Which of 10 crystals of four elements has an effective hole mass of 0.29 mₑ, within 0.07 mₑ? To answer this, we calculate the effective hole mass of one candidate after another with PBEsol in GPAW. The table below lists the minimum direct gap of the candidates, as obtained in earlier calculations.

| candidate | structure | minimum direct gap (eV) |
|---|---|---|
| Mg2Zn3CdO6 | P3m1 | 0.397 |
| ZnCu2GeS4 | I-42m | 0.385 |
| Zr2HfSiC4 | P3m1 | 0.887 |
| K4TaAlCl12 | R-3m | 1.271 |
| Hf2GeSnO8 | Cmm2 | 2.439 |
| Ba2SiGeF12 | C2/m | 6.031 |
| Cs2LiScCl6 | R-3m | 3.831 |
| Mg3Hg3Se2S4 | Cm | 0.693 |
| Sb2As2Te3S3 | Cm | 0.463 |
| MgPb2Se2S | Immm | 0.971 |

Earlier results for crystals of four elements show that those with a larger minimum direct gap mostly have a larger effective hole mass as well. This guides the choice of the next candidate. The search starts at Hf2GeSnO8, whose calculated effective hole mass is 1.82 mₑ. This is too high, so a crystal with a smaller minimum direct gap is taken next: ZnCu2GeS4, with a minimum direct gap of 0.385 eV. It gives 0.25 mₑ. This crystal is therefore the one sought, and the search ends here.